## A target volume per atom among crystals of space group I4/mmm that contain phosphorus

Calculations with PBEsol in GPAW are run on one candidate at a time to find which of 12 crystals of space group I4/mmm that contain phosphorus has a volume per atom of 18.5 Å³, within 0.2 Å³. Before any calculation of the target property, the mean atomic mass of every candidate was already available, as listed below.

| candidate | mean atomic mass (u) |
|---|---|
| FeP | 43 |
| ScCu2PS2 | 45 |
| NbP2 | 52 |
| SrRh2P2 | 71 |
| LaFe2P2 | 63 |
| BaRu2P2 | 80 |
| SrCo2P2 | 53 |
| BaSn2P2 | 87 |
| LaNi2P2 | 64 |
| BaPd2P2 | 82 |
| Mg2InPO2 | 38 |
| SrPd2P2 | 72 |

For crystals of space group I4/mmm that contain phosphorus, earlier results show that the mean atomic mass and the volume per atom mostly rise together, with a higher mean atomic mass usually meaning a larger volume per atom. This pattern guided which candidates were tried.

1. The search starts with FeP, whose volume per atom comes out at 12.5 Å³.
2. The value falls short, so SrRh2P2 is calculated next, as its mean atomic mass of 71 u is higher. This gives 18.0 Å³.
3. A straight line through the last two results puts the target at a mean atomic mass of about 74 u. Of the candidates left, SrPd2P2 comes closest, with 72 u, and gives 17.2 Å³.
4. The result for SrPd2P2 moved away from the target, against the rule of thumb, which shows that the mean atomic mass is not all that matters. The search continues from here. Since the value lies below the target, the search moves to a higher mean atomic mass and takes BaPd2P2 (82 u), which yields 18.5 Å³.

This crystal is the one that was looked for, and the search stopped here.